The lattice parameter a of Ti8CN3 (P2/m) and the pressure needed to reach a given value

We now ask at which pressure the lattice parameter a of Ti8CN3 (P2/m) reaches 4.885 Å, to within 0.004 Å, and we answer this with calculations using PBEsol in VASP. In answering this, we are restricted to the settings at which a run can be made, namely 0, 3, 6, 9 and 12 GPa.

The search opens with a run at 3 GPa, which gives 4.905 Å.

To correct a value that is too high, we use the fact that pressure usually shortens the lattice parameters. It points to 9 GPa as the next setting, for which we find 4.864 Å.

If we draw a straight line through the last two results, it meets the target at roughly 5.9 GPa. We therefore run at 6 GPa, the closest setting available, and obtain 4.883 Å.

That falls within the tolerance, so no further runs are needed, and the search is complete after three runs.

The table below collects all of the runs just described, listed in the order in which they were carried out.

\begin{tabular}{lr}
\hline
pressure (GPa) & a (Å) \\
\hline
3 & 4.905 \\
9 & 4.864 \\
6 & 4.883 \\
\hline
\end{tabular}